### The strain along [0001] under uniaxial stress at which Ag5Pb2O6 (P-31m) reaches a desired mean nearest-neighbour distance

This search asks which strain along [0001] under uniaxial stress gives Ag5Pb2O6 (P-31m) a mean nearest-neighbour distance of 2.187 Å, to within 0.001 Å. Each step is a PET-OMat-S calculation in UPET. Each candidate setting must come from this list: -3.6, -2.4, -1.2 and 0 %.

We start at -3.6 % and obtain 2.162 Å.

So far the result is too low, and physics points the way: stretching a crystal usually moves its atoms apart. The search therefore tries -2.4 % and obtains 2.169 Å.

A linear estimate from the last two results points to about +0.7 %. We run the closest setting, 0 %, and get 2.186 Å.

The value falls inside the tolerance around the target, which ends the search after three runs.

Here are all the runs, in the order they were made.

```
strain (%)  mean nearest-neighbour distance (Å)
-3.6                                      2.162
-2.4                                      2.169
0                                         2.186
```